The task is to find, among 11 crystals that contain silicon, a crystal whose maximum zone-centre phonon frequency without LO shift is 417 cm⁻¹ within 10 cm⁻¹. Calculations with LDA in CP2K treat one candidate after another.

The mean atomic mass of each candidate is already known and listed below.

```json
[
  {"candidate": "Si7Ge", "structure": "Pm", "mean atomic mass (u)": 33.65},
  {"candidate": "Si2Ge", "structure": "P-3m1", "mean atomic mass (u)": 42.93},
  {"candidate": "Si3Ge6SnPb2", "structure": "P31m", "mean atomic mass (u)": 87.76},
  {"candidate": "SnSiO3", "structure": "Amm2", "mean atomic mass (u)": 38.96},
  {"candidate": "Si3PbC4", "structure": "P3m1", "mean atomic mass (u)": 42.44},
  {"candidate": "Si3Ge", "structure": "R3m", "mean atomic mass (u)": 39.22},
  {"candidate": "Si5Sn", "structure": "Imm2", "mean atomic mass (u)": 43.19},
  {"candidate": "Ti2SiGe", "structure": "Pmma", "mean atomic mass (u)": 49.11},
  {"candidate": "ZrSiTe", "structure": "P4/nmm", "mean atomic mass (u)": 82.30},
  {"candidate": "Si7Sn", "structure": "Pmm2", "mean atomic mass (u)": 39.41},
  {"candidate": "Si7Sn", "structure": "Amm2", "mean atomic mass (u)": 39.41}
]
```

Previous work on crystals that contain silicon shows that their mean atomic masses and maximum zone-centre phonon frequencies without LO shift mostly move in opposite directions, which guides the selection.

The calculation for ZrSiTe, the first candidate, gives 340 cm⁻¹.

The last value is too low. A lower mean atomic mass points to Ti2SiGe, at 49.11 u, which gives 417 cm⁻¹.

The search stops here, since this crystal meets the requirement. It took two runs.